Calculations with PBE in GPAW 26.7.0 determine the shear modulus of 13 crystals of space group P-4m2, one at a time, until one comes to 46.4 GPa, within 2.0 GPa. The table lists the formation energy of each candidate from earlier calculations.

\begin{tabular}{lr}
\hline
candidate & formation energy (eV/atom) \\
\hline
In2AsP & -0.247 \\
Cd2SeS & -0.639 \\
InAlSb2 & -0.147 \\
AlInAs2 & -0.355 \\
AlGaIn2Sb4 & -0.140 \\
Cd2TeSe & -0.534 \\
MoSiC2 & 0.399 \\
MgZnO2 & -2.010 \\
LiInTe2 & -0.629 \\
Si3Sn & 0.122 \\
InCuTe2 & -0.281 \\
Ge3Sn & 0.038 \\
B2PN & -0.271 \\
\hline
\end{tabular}

The choice among crystals of space group P-4m2 is guided by earlier results. Within crystals of space group P-4m2, a higher formation energy mostly comes with a higher shear modulus.

The search starts with MgZnO2, which gives 43.7 GPa.

Too low, so the search moves to a higher formation energy. Cd2SeS, with −0.639 eV/atom, gives 16.6 GPa.

The result for Cd2SeS moved away from the target, against the rule of thumb. So the formation energy is not all that counts, and the search goes on. With the value too low, the next candidate is InCuTe2, with a higher formation energy (−0.281 eV/atom). It yields 19.5 GPa.

This is too low, so a crystal with a higher formation energy is next: Ge3Sn, at 0.038 eV/atom. It gives 34.0 GPa.

A linear estimate from the last two results gives a formation energy of about 0.311 eV/atom. Of the remaining candidates, MoSiC2 (0.399 eV/atom) is closest. It yields 67.1 GPa.

A straight line through the last two points suggests a formation energy of about 0.173 eV/atom, so Si3Sn, with 0.122 eV/atom, is next. It gives 47.0 GPa.

Si3Sn meets the target with 47.0 GPa, after six runs.